Calculations with PBEsol, carried out in the unnamed plane-wave code, were used to determine the biaxial strain in the plane normal to [111] at which the band gap of MgO (rock salt) equals 4.56 eV within 0.04 eV. The search is restricted to the computed settings, namely -2.5, -2.08, -1.67, -1.25, -0.83, -0.42, 0, +0.42, +0.83, +1.25, +2.08 and +2.5 %.

The run at 0 %, the first of the series, gives 4.62 eV. The value is higher than required. A second run, at −2.08 %, is needed to see which way it changes, and it gives 4.87 eV. From the last two points, a linear estimate puts the target at roughly +0.50 %. The nearest setting is +0.42 %, where the result is 4.53 eV. The result is close enough to 4.56 eV, so no further runs are needed. The search took three runs.